## CdNiCl4 (C2/m): finding the strain along [010] under uniaxial stress that gives the wanted transverse strain

The task: find the strain along [010] under uniaxial stress at which CdNiCl4 (C2/m) has a transverse strain of −0.7 %, within 0.1 %. We use rVV10 in the unnamed plane-wave code for each run. Pick from -2.4, -1.2, +1.2 and +2.4 %. Those are the only settings we can run.

The first run, at +1.2 %, gives −0.3 %.

With the value too high, we look to what we know: a crystal that is stretched in one direction usually shrinks across it. This points to +2.4 %, which gives −0.7 %.

Good, that is within the tolerance. No more runs are needed.